For ZnTe (zinc blende) we set out to find the share of Zn replaced by Hg at which its entropy at 298 K reaches 43.49 J/(K·mol of atoms), within 0.60 J/(K·mol of atoms), by calculation with PBEsol in Quantum ESPRESSO 7.5. Our runs are restricted to 0, 25, 50, 75 and 100 %, which means any answer must come from among these points.

The first run, at 50 %, gave 46.95 J/(K·mol of atoms). That was higher than wanted, but one run could not show which way to go, so we probed at 25 % as well and found 43.80 J/(K·mol of atoms). Since this is within the tolerance, the search was complete.